We are looking for a crystal among 11 crystals that contain gallium whose effective electron mass is 0.563 mₑ, to within 0.020 mₑ. Each candidate is calculated with PBEsol in VASP, one after the other. For each candidate, the band gap is known from previous calculations, as listed below.

```
candidate,structure,band gap (eV)
GaIn3P4,R3m,0.481
Sc2AlGaS5O,Cm,0.627
Al2Ga3InAs6,Cm,0.483
Y3GaCdS7,P6_3,2.063
GaSiO3,P-31m,3.747
LaYGa2O6,Fm-3m,2.957
AlGa4Sb5,I-4,0.294
AlGa2B3N6,P31m,3.682
Sc4Al2GaInN8,P2/m,0.776
Y7GaN8,P-6m2,0.957
GaInAg2O4,P2/c,0.382
```

A useful guide comes from earlier results for crystals that contain gallium: where the band gap is larger, the effective electron mass is mostly larger as well.

We started with Y7GaN8, which gives 0.470 mₑ. This falls short of the target. A candidate with a larger band gap is needed, and Y3GaCdS7, with a band gap of 2.063 eV, gives 0.546 mₑ. This is within the tolerance, so this crystal is the one sought.